Among 12 crystals that contain magnesium, one with an effective electron mass of 0.447 mₑ, within 0.009 mₑ, is wanted. Calculations with r2SCAN+D3(BJ) in VASP 6.6.1 treat one candidate at a time. The following table gives the minimum direct gap of the candidates. The values come from earlier calculations.

| candidate | structure | minimum direct gap (eV) |
|---|---|---|
| Mg2In2Te2S3 | P-3m1 | 1.999 |
| RbMg2AsSe | I-4m2 | 1.127 |
| MgGeAs2 | I-42d | 1.310 |
| Mg2Ga2Te2S3 | P-3m1 | 2.334 |
| MgSiO3 | Cmcm | 6.169 |
| MgGeN2 | P3m1 | 0.633 |
| MgH2O2 | P-3m1 | 5.371 |
| MgZn2CdO4 | Amm2 | 1.161 |
| MgCd2SnO4 | Amm2 | 0.853 |
| Mg2In2Te2Se3 | P-3m1 | 1.865 |
| MgSnO3 | P4mm | 2.051 |
| Mg2Al2Te2S3 | P-3m1 | 3.249 |

In earlier results for crystals that contain magnesium, the minimum direct gap and the effective electron mass mostly rise together, so a larger minimum direct gap points to a larger effective electron mass. This rule informs the choice.

1. For MgZn2CdO4, the first candidate, the calculation yields 0.231 mₑ.
2. The next candidate, MgH2O2, has a larger minimum direct gap of 5.371 eV, since the last result was too low. It gives 0.451 mₑ.

With this result the target is met within the tolerance. This crystal is the answer, and the search took two runs.